Finding the pressure that gives Ta2Se5 (Cmmm) the wanted mean nearest-neighbour distance

At which pressure does the mean nearest-neighbour distance of Ta2Se5 (Cmmm) reach 2.507 Å, within 0.001 Å? We answer this with calculations using PBE in VASP. For this question, the runs are limited to 0, 0.5, 1, 1.5 and 2 GPa. Other settings cannot be computed here.

For a start, we try 0 GPa, which gives 2.517 Å. So far the value is too high. Here some physics helps: pressure usually brings the atoms closer together. Following that, we try 1 GPa and get 2.507 Å. Good, that lies within the tolerance of the target value. The search ends here.